The task: find the pressure at which MgZnSn2O6 (R3) has a lattice parameter a of 5.2590 Å, to within 0.0030 Å. Each run is a PBEsol calculation in Quantum ESPRESSO. The choice is limited to 0, 2, 4, 6 and 8 GPa, the only settings at which runs can be made.

At 0 GPa, the first result is 5.2914 Å. The value is too high. Since pressure usually shortens the lattice parameters, the next setting to try is 4 GPa, which gives 5.2589 Å.

The result is within the tolerance, so no more runs are needed. The search took two runs. For exactly 5.2590 Å, interpolation between the runs gives about 3.99 GPa.